**Screening crystals that contain silicon for a target density**

This section follows a search through 9 crystals that contain silicon for a density of 2.44 g/cm³, with a tolerance of 0.30 g/cm³, where each candidate was calculated in turn with PBEsol in the unnamed code.

For every candidate, the table below gives the mean atomic mass, which was known beforehand.

\begin{tabular}{lrr}
\hline
candidate & structure & mean atomic mass (u) \\
\hline
VSi2 & Cmcm & 36 \\
Ti2SiGeO8 & C2 & 27 \\
Ti4Ni3IrSi4 & Pm & 56 \\
SiO2 & P2\_1/c & 20 \\
Ti3Si & P4\_2/n & 43 \\
Si2SnO6 & C222 & 30 \\
La2AuPt3Si3Sn & P1 & 126 \\
Co2SiGe & P4/mmm & 55 \\
TaW2SiGe5 & Cm & 104 \\
\hline
\end{tabular}

Among crystals that contain silicon, a higher mean atomic mass has mostly gone along with a higher density in earlier results, which served as a guide in this search.

1. The first calculation, for La2AuPt3Si3Sn, gives a density of 10.67 g/cm³.
2. To bring the value down, the search moves to a lower mean atomic mass and takes Ti3Si (43 u), which gives 4.50 g/cm³.
3. The value is too high, which points to a crystal with a lower mean atomic mass, and Ti2SiGeO8, whose mean atomic mass is 27 u, yields 2.19 g/cm³.

The value is close enough to 2.44 g/cm³ to identify this crystal as the one sought, after three runs.